**Picking a candidate from crystals of space group P4/mbm with a given density**

Out of 10 crystals of space group P4/mbm, the goal is one with a density of 11.88 g/cm³, within 0.30 g/cm³. Candidates are calculated one after another with r2SCAN in the unnamed code. The mean atomic mass is already known for every candidate, as listed below.

<table>
<tr><th>candidate</th><th>mean atomic mass (u)</th></tr>
<tr><td>Hf2TaSi2</td><td>118.82</td></tr>
<tr><td>Hf3C2</td><td>111.90</td></tr>
<tr><td>Ti2VSi2</td><td>40.57</td></tr>
<tr><td>Ti2PtSi2</td><td>69.40</td></tr>
<tr><td>Zr2TiSi2</td><td>57.30</td></tr>
<tr><td>Ti2TaSi2</td><td>66.57</td></tr>
<tr><td>Hf3Ge2</td><td>136.15</td></tr>
<tr><td>Ti2IrSi2</td><td>68.82</td></tr>
<tr><td>V3B2</td><td>34.89</td></tr>
<tr><td>YB2C2</td><td>26.91</td></tr>
</table>

For crystals of space group P4/mbm, previous results suggest that the mean atomic mass and the density tend to rise together. So a candidate with a higher mean atomic mass is likely to have a higher density as well. For Ti2TaSi2, the first one tried, the density is 7.27 g/cm³. The result is below the target, so I moved to a crystal with a higher mean atomic mass, namely Hf2TaSi2 (118.82 u). That gives 11.54 g/cm³. That is too low, so the next candidate should have a higher mean atomic mass: Hf3Ge2, with 136.15 u. It gives 12.06 g/cm³. So this crystal is the one, found after three runs.